## Search for the strain along [0001] under uniaxial stress that gives Sn3N4 (P6_3/m) the wanted volume per atom

Here the question is at what strain along [0001] under uniaxial stress the volume per atom of Sn3N4 (P6_3/m) comes to 16.585 Å³ within 0.020 Å³, and it is answered by PBEsol calculations run in VASP. At -4.5, -3, -1.5 and 0 %, and at no other setting, runs could be performed.

At -3 %, the initial value is 16.342 Å³. It is known that stretching a crystal usually gives it more volume. With the current value too low, -1.5 % is chosen next and yields 16.462 Å³. A linear estimate from the last two points puts the target near 0.0 %, so the next run is at 0 %, the closest available setting. It yields 16.573 Å³. The result meets the target of 16.585 Å³ within the tolerance, which ends the search.